**Locating a given maximum zone-centre phonon frequency without LO shift among crystals of space group I-42m**

Among 11 crystals of space group I-42m, a crystal with a maximum zone-centre phonon frequency without LO shift of 551.2 cm⁻¹, to within 8.0 cm⁻¹, was sought. Candidates were calculated one after another with PBEsol, using the unnamed code.

The following table records the bulk modulus of the candidates, taken from calculations made earlier.

| candidate | bulk modulus (GPa) |
|---|---|
| BeAl2SiP4 | 91 |
| Al2CuAgTe4 | 54 |
| Cu2AgPSe4 | 70 |
| CdAg2SiSe4 | 58 |
| Al4SbAsP2 | 73 |
| Cu2AgSbSe4 | 64 |
| TlCd2AgSe4 | 51 |
| CdAg2GeSe4 | 56 |
| CdAg2SiTe4 | 48 |
| InCd2AgSe4 | 53 |
| Cu2AgAsSe4 | 67 |

In earlier results for crystals of space group I-42m, crystals whose bulk modulus was higher mostly also had a higher maximum zone-centre phonon frequency without LO shift. Candidates were chosen with this in mind. The search began with Cu2AgAsSe4, which gave a maximum zone-centre phonon frequency without LO shift of 232.3 cm⁻¹. The value lay below the target, so the search moved to a higher bulk modulus. For BeAl2SiP4, with 91 GPa, the calculation gave 550.3 cm⁻¹. The crystal was therefore the one sought, and the search concluded.